### Search for the biaxial strain in the (100) plane that gives SiGeN2O (P2_1) a target band gap

For SiGeN2O (P2_1), the biaxial strain in the (100) plane is varied until the band gap equals 3.78 eV within 0.03 eV. All runs use PBEsol in SIESTA. Prior to these calculations, all structures had been relaxed with PBE. Runs can be performed at the following settings only: -3, -1.5, 0, +1.5 and +3 %.

First, +1.5 % is tried, giving 3.39 eV. This lies below the target. For a second point, the run at 0 % gives 3.64 eV.

A straight line through the two latest results meets the target at about -0.8 %. The setting -1.5 % is taken as nearest and gives 3.80 eV. This is within the tolerance of the target, and the search ends.